Setting the volume per atom of Si (diamond) by means of share of Si replaced by Ge

The volume per atom of Si (diamond) depends on the share of Si replaced by Ge. The aim is a value of 20.52 Å³, within 0.20 Å³. The runs use SevenNet-0 in SevenNet 0.13.0. Calculations are available only at 0, 25, 50, 87.5 and 100 %.

The search starts at 50 %. The result is 21.91 Å³. This is above the target. A second point is needed to see the trend. At 0 % the value is 20.38 Å³. The result matches the target of 20.52 Å³ within the tolerance. No further run is needed. An exact value of 20.52 Å³ corresponds to about 4.6 %, by interpolation between the runs.